Matching a wanted band gap within crystals that contain tin

The target is a band gap of 0.915 eV, within 0.080 eV, and the candidates are 14 crystals that contain tin. Calculations with LDA in GPAW 26.7.0 are run for one candidate after another. The crystal structures used here were relaxed beforehand with PBE. The search is guided by the mean atomic mass, which is known for each candidate and listed here.

```json
[
  {"candidate": "HfSn3F10", "structure": "Pmmm", "mean atomic mass (u)": 51.76},
  {"candidate": "SnO2", "structure": "P4_2/nmc", "mean atomic mass (u)": 50.24},
  {"candidate": "GeSnO4", "structure": "Pnc2", "mean atomic mass (u)": 42.56},
  {"candidate": "SrSn2PbO6", "structure": "I-42m", "mean atomic mass (u)": 62.82},
  {"candidate": "CdSnSeS", "structure": "P4/mmm", "mean atomic mass (u)": 85.54},
  {"candidate": "Zr3Sn3N8", "structure": "Imm2", "mean atomic mass (u)": 52.99},
  {"candidate": "VCo2Sn", "structure": "Heusler", "mean atomic mass (u)": 71.88},
  {"candidate": "Ge2SnTeS2", "structure": "P3m1", "mean atomic mass (u)": 75.95},
  {"candidate": "Si3Sn", "structure": "P3", "mean atomic mass (u)": 50.74},
  {"candidate": "Ge2SnTeSe2", "structure": "P3m1", "mean atomic mass (u)": 91.59},
  {"candidate": "SiSn", "structure": "Pmm2", "mean atomic mass (u)": 73.40},
  {"candidate": "SnSiO4", "structure": "C222_1", "mean atomic mass (u)": 35.13},
  {"candidate": "SiSn", "structure": "NiAs type", "mean atomic mass (u)": 73.40},
  {"candidate": "Mg3Sn3Se2S4", "structure": "P2/m", "mean atomic mass (u)": 59.60}
]
```

Previous results for crystals that contain tin point to a common trend, in which candidates with a higher mean atomic mass mostly have a smaller band gap. This trend is used to pick the next candidate.

The first crystal to be calculated is Si3Sn, and the result is 0.238 eV.

The result is below the target. The search therefore moves to a crystal with a lower mean atomic mass, GeSnO4 (42.56 u), which gives 0.895 eV.

The search is complete after two runs, because this crystal matches the target within the tolerance.